The question addressed here is which of 11 films that contain sulfur reaches an ionisation energy of 6.244 eV, with a tolerance of 0.050 eV. It is answered by calculating the ionisation energy with PBE in GPAW, candidate by candidate.

Earlier calculations provide the band gap for every candidate, as given in the following table.

```
candidate         crystal structure    film  band gap (eV)
SbAsTe2S(010)                  C2/m   4.0 Å            1.4
SnPb2S3(010)                 P2_1/m   6.3 Å            0.6
PtS(101)                   P4_2/mmc  18.3 Å            0.4
MgZn2CdS4(11-20)               P3m1   7.9 Å            2.4
Cd3TeSeS(010)                  Imm2   6.6 Å            1.2
InAgS2(110)                   I-42d   6.3 Å            1.5
ZnS2(001)                      Pa-3  12.0 Å            1.4
MgCd2SeS2(11-20)               P3m1   8.4 Å            2.0
GaAuTeS(11-20)                  R3m   4.3 Å            1.8
InCuSeS(010)                     Cc   8.1 Å            0.7
Mg2SeS(11-20)                  P3m1  10.3 Å            2.9
```

In earlier results for films that contain sulfur, those with a larger band gap have, for the most part, a higher ionisation energy. The selection of candidates takes this into account.

1. The first candidate is MgCd2SeS2(11-20), whose ionisation energy comes out as 6.120 eV.
2. With the value too low, MgZn2CdS4(11-20) is chosen next for its larger band gap of 2.4 eV. The calculation returns 6.154 eV.
3. This lies below the target. With its larger band gap of 2.9 eV, Mg2SeS(11-20) is calculated next and gives 6.224 eV.

The deviation from the target is within the tolerance, which identifies this crystal as the one sought.